Question: which of these 9 films that contain zinc reaches a surface energy of 3.3 J/m², within 0.1 J/m²? I answer it by calculating candidates one by one with MACE-MPA-0+D3(BJ) in MACE.

Earlier calculations give the mean nearest-neighbour distance of each candidate, as listed below.

| candidate | crystal structure | film | mean nearest-neighbour distance (Å) |
|---|---|---|---|
| Mg4ZnO5(100) | C2/m | 4.3 Å | 1.89 |
| ZnHgS2(11-20) | R3m | 4.0 Å | 2.34 |
| MgZnSe2(11-20) | P3m1 | 8.2 Å | 2.45 |
| Mg5ZnO6(10-10) | P31m | 5.0 Å | 1.94 |
| ZnCdO2(010) | Cm | 8.6 Å | 2.00 |
| MgZnPI(11-20) | P3m1 | 4.3 Å | 2.38 |
| ZnO(10-10) | wurtzite | 5.6 Å | 1.90 |
| ZnHg2SeS2(11-20) | P3m1 | 6.2 Å | 2.45 |
| Mg3Zn2O5(110) | I4/mmm | 8.5 Å | 2.11 |

Among films that contain zinc, a larger mean nearest-neighbour distance has mostly gone with a lower surface energy in earlier results, and this guides my choice.

I begin with MgZnPI(11-20) and get a surface energy of 0.4 J/m². The result is below the target. Next I try Mg4ZnO5(100), whose mean nearest-neighbour distance is smaller (1.89 Å), and obtain 3.3 J/m². With this I have found the crystal for the target of 3.3 J/m² after two runs.